### Searching crystals of space group C2 for a given effective hole mass

Among 10 crystals of space group C2, I looked for one with an effective hole mass of 2.4 mₑ, give or take 0.1 mₑ. Each candidate was calculated separately with PBE in VASP. For each candidate, the minimum direct gap is already available from earlier calculations:

```
candidate   minimum direct gap (eV)
Ga3In2N5                       0.52
NaGaP2S7                       2.02
Si2GeSn3N8                     1.02
RbKBi2O4                       2.03
Ag6TeSCl2                      0.50
SrCdAg4O4                      0.65
Al6Sb2AsP3                     0.87
Al2AsP                         1.50
Mg2Te3C2O3                     1.24
Na2TaNbO6                      3.93
```

The earlier results for crystals of space group C2 point to a trend: a larger minimum direct gap mostly goes along with a larger effective hole mass. That's what guides the choice here.

Ag6TeSCl2 comes first, at 0.4 mₑ. That's below the target. Next is NaGaP2S7, whose minimum direct gap is larger at 2.02 eV, and it gives 2.4 mₑ. This crystal fits 2.4 mₑ, which means the search is over after two runs.